Using UPET at the PET-OMat-S level, we search for the strain along [11-20] under uniaxial stress at which AlGa2SbAs2 (P3m1) attains a volume per atom of 25.805 Å³, to within 0.010 Å³. The settings considered here are limited to 0, +0.5, +1 and +1.5 %.

The search begins at 0 %, where the value is 25.745 Å³. The result to date is too low. It is established that stretching a crystal usually gives it more volume, so the search continues with +1 %, for which a value of 25.875 Å³ is obtained. From a linear estimate through the last two points, the target should lie at roughly +0.46 %. At +0.5 %, the closest available setting, we obtain 25.808 Å³. Agreement with 25.805 Å³ is thus achieved within the tolerance, concluding the search after three runs.